### Matching a target in-plane stress in Ti4VCN4 (Immm) through the biaxial strain in the (001) plane

Which biaxial strain in the (001) plane brings the in-plane stress of Ti4VCN4 (Immm) to -5.0 GPa, give or take 1.0 GPa? The calculations below, done with r2SCAN in VASP 6.6.1, settle it. The available runs are at -1.6, -0.8, +0.8 and +1.6 %, and computing at any other setting was not possible.

A first run at +1.6 % yields 9.5 GPa. Given that more stretching needs more tensile stress and that the result is too high, +0.8 % is next. That run returned 4.9 GPa.

Drawing a straight line through the last two points puts the target near -0.92 %. At -0.8 %, the closest setting available, the result is -5.2 GPa. With that, the target is met within tolerance and no further runs are needed.